### Adjusting the share of In replaced by Al to set the shear modulus of InN (wurtzite)

For InN (wurtzite), we searched for the share of In replaced by Al yielding a shear modulus of 99.9 GPa within 2.0 GPa, with each run calculated at the MACE-MPA-0 level in MACE 0.3.16. Runs can be carried out only at 0, 16.7, 66.7, 83.3 and 100 %, with no intermediate settings.

We began at 100 %, which yields 107.4 GPa. With the first run placed at one end of the range of settings and its result too high, all remaining candidates lie on a single side. Among them, 66.7 % comes next, and it gives 93.1 GPa. A straight line through the last two runs reaches the target at about 83 %. The nearest available setting is 83.3 %, which gives 99.2 GPa. The value is within the tolerance, which ends the search.